The goal is a density of 8.79 g/cm³ for Fe2CoNi (Heusler), with a tolerance of 0.02 g/cm³. We vary the pressure and calculate each case with PBEsol in GPAW 26.7.0. Only a fixed set of settings can be run: 0, 3, 6 and 12 GPa.

The search begins at 0 GPa, and this run gives 8.57 g/cm³. Here the result is too low. Since pressure raises the density, we can tell where to look rather than guess. The next run uses 6 GPa, and it yields 8.80 g/cm³. The result lies within the tolerance, so no further runs are needed.